## Finding the biaxial strain in the (001) plane at which Ti3CN2 (C2/m) reaches a given volume per atom

The task is to find the biaxial strain in the (001) plane for which the volume per atom of Ti3CN2 (C2/m) equals 9.414 Å³, allowing 0.020 Å³. Runs are done with GFN1-xTB in tblite. We are restricted to -3, -2, -1 and 0 %. Any other setting cannot be run.

The first calculation, at -3 %, comes out at 9.092 Å³. As the value is too low and stretching a crystal usually gives it more volume, the search moves to -1 %. This gives 9.313 Å³. From a linear estimate the target lies at about -0.1 %. The run at 0 %, as near as is available, gives 9.425 Å³. Inside the tolerance, so search finished. Total: three runs.